**The biaxial strain in the (0001) plane that brings MnSiSb2 (P3m1) to a chosen maximum atomic spin moment**

The maximum atomic spin moment of MnSiSb2 (P3m1) should come to 3.733 μB, within 0.009 μB. The question is which biaxial strain in the (0001) plane achieves this, and r2SCAN calculations in VASP 6.6.1 settle it. A separate method, LDA, was used to relax the structures first. Runs were possible at a fixed set of values, namely -1.5, 0, +1.5 and +3 %.

We start at 0 %. The result is 3.794 μB. The result lies above the target. A second run, at -1.5 %, is needed to find the direction. It yields 3.732 μB. This result is close enough to the target of 3.733 μB. The search is over after two runs.